**How the strain along [0001] under uniaxial stress sets the maximum atomic spin moment of CoIr2Ru3 (P-3m1)**

We want to find the strain along [0001] under uniaxial stress at which the maximum atomic spin moment of CoIr2Ru3 (P-3m1) reaches 1.32 μB, within 0.01 μB. To answer this, we run PBE calculations in VASP 6.6.1. All structures had first been relaxed with PBEsol, and the calculations were then done on those structures. The settings open to us are limited to -1.5, -0.75, 0, +0.75 and +1.5 %, so only these can be considered.

We start with 0 % and obtain 1.28 μB. Since the result is too low and one run does not show which way to move, a second run follows at -0.75 %. It yields 1.24 μB. A straight line through the last two runs reaches the target at about +0.75 %. The nearest setting available is +0.75 %, which gives 1.32 μB. Since this falls within the tolerance, the search ends after three runs.